# Finding the biaxial strain in the (001) plane that gives NbWSi2Ge2 (C2/m) a chosen strain normal to the plane

The aim is a strain normal to the plane of 0.57 % for NbWSi2Ge2 (C2/m), within 0.10 %, and the setting to vary is the biaxial strain in the (001) plane. Each run is a PBEsol calculation in VASP 6.6.1. Runs are possible at -1.6, -0.8, +0.8 and +1.6 %, and at no other settings.

Starting at +1.6 %, I find -0.94 %. So far the result is too low, and I know that a crystal that is stretched in a plane usually gets thinner across it. That points me to -0.8 %. It gives 0.56 %. That meets the target: at -0.8 % the value is 0.56 %, and it took two runs.